# A wanted Fermi velocity among crystals of four elements: search notes

Among 8 crystals of four elements, I want the one whose Fermi velocity comes to 3.6 ×10⁵ m/s within 0.1 ×10⁵ m/s. The Fermi velocity is calculated with MS-B86bl in VASP 6.6.1, candidate by candidate.

From earlier calculations I already have the volume per atom of each candidate:

| candidate | structure | volume per atom (Å³) |
|---|---|---|
| TaAlCoRu | P4mm | 13.8 |
| TaAlCoPt | P4mm | 13.7 |
| TiAlCuPt | F-43m | 14.3 |
| AlNiCuIr | Pmmm | 12.3 |
| TiAlNiCu | F-43m | 13.0 |
| TiAlCuRh | F-43m | 13.9 |
| TiAlCuIr | F-43m | 14.0 |
| TaAlCoIr | P4mm | 13.6 |

I go by a trend from earlier results for crystals of four elements: the ones with a larger volume per atom mostly have a lower Fermi velocity. First candidate: TiAlCuPt. Its Fermi velocity comes out as 2.8 ×10⁵ m/s. Too low, so next a crystal with a smaller volume per atom: TiAlNiCu, at 13.0 Å³. It gives 3.4 ×10⁵ m/s. Since the value is too low, I pick AlNiCuIr, whose volume per atom is smaller at 12.3 Å³. Result: 3.9 ×10⁵ m/s. No match found. I made three runs in total. The data so far and the search rule suggest the crystal should have a volume per atom from 12.3 Å³ to 13.0 Å³, but every candidate left untried falls outside that range. The closest was TiAlNiCu (3.4 ×10⁵ m/s).